The task is to find, among 11 crystals that contain nitrogen, a crystal with a minimum direct gap of 2.84 eV within 0.10 eV. We calculate one candidate after another with HSE06, using VASP 6.6.1. For the geometry, we rely on a prior relaxation with PBE. The following table gives the mean atomic mass for each candidate, which is known before the search.

```
candidate  structure  mean atomic mass (u)
AlAuC2N4        C2/m                 38.00
Al4P3N         P-43m                 26.86
ZnSiN2        P2_1/c                 30.37
Sn3N4         P6_3/m                 58.88
ZrSi5N8         R-3m                 24.55
Li2ZrN2        P-3m1                 26.62
SrMg2N2        P-3m1                 32.85
Y3Sc4InN8         Pm                 42.09
Y2ScAlN4         R3m                 38.22
Sc2AlN3        P-3m1                 26.49
MgSiN2        Pna2_1                 20.10
```

Among crystals that contain nitrogen, a higher mean atomic mass mostly goes with a smaller minimum direct gap, according to earlier results. This guides which candidate I pick next.

1. The search opens with Sn3N4, which gives 1.19 eV.
2. With the result below the target, we turn to a lower mean atomic mass. The candidate Y3Sc4InN8 has a mean atomic mass of 42.09 u and gives 1.50 eV.
3. Since the last value is too low, the next candidate is SrMg2N2, with a lower mean atomic mass of 32.85 u. We obtain 2.76 eV.

The search stops here, after three runs, because this crystal meets the target closely enough.